**Searching crystals that contain sulfur for a set minimum direct gap**

Of 10 crystals that contain sulfur, we looked for one with a minimum direct gap of 2.035 eV to within 0.050 eV, calculating the minimum direct gap with r2SCAN+D4 in VASP for one candidate at a time. Structural relaxation had been done separately, with r2SCAN+D3(BJ). The table gives the mean atomic mass of each candidate, known in advance.

```
candidate,structure,mean atomic mass (u)
In6Se5S,Cm,92.99
GaSb3Te2SeS3,Cm,86.54
In4TeSeS2,Cm,91.25
GaInSeS,Cm,73.89
In4Se3S,P3m1,91.03
In4Se3S3,P2/m,79.24
AsS,P2_1/c,53.49
Al6Se5S,Cm,49.07
GaIn3Se3S,Cm,85.39
Sb4Te3Se2S,Cm,105.98
```

In earlier results for crystals that contain sulfur, the minimum direct gap was mostly smaller when the mean atomic mass was higher. The candidates were chosen with this in mind. The first candidate was GaSb3Te2SeS3, with a minimum direct gap of 0.641 eV. This was too low, so the next candidate had a lower mean atomic mass: AsS, at 53.49 u. It gave 2.006 eV. This was the crystal the search had been looking for, found after two runs.